**The strain along [111] under uniaxial stress at which ZnTe (zinc blende) reaches a target mean nearest-neighbour distance**

We want to find the strain along [111] under uniaxial stress at which the mean nearest-neighbour distance of ZnTe (zinc blende) reaches 2.6001 Å, within 0.0004 Å. We answer this with calculations using PET-OMAD-S+D3(BJ) in UPET 0.3.1. The runs are limited to 0, +1, +2 and +3 %.

We begin with a run at 0 %. It gives 2.5974 Å.

It is known that stretching a crystal usually moves its atoms apart. The current value is too low, so the next setting was +2 %. This run gave 2.6028 Å.

We draw a straight line through the last two results. It meets the target at about +1.0 %. So we run at +1 %, the closest available setting, and get 2.6001 Å.

This is within the tolerance of the target, so the search ends.

The table below lists all runs in the order they were made.

```
strain (%),mean nearest-neighbour distance (Å)
0,2.5974
2,2.6028
1,2.6001
```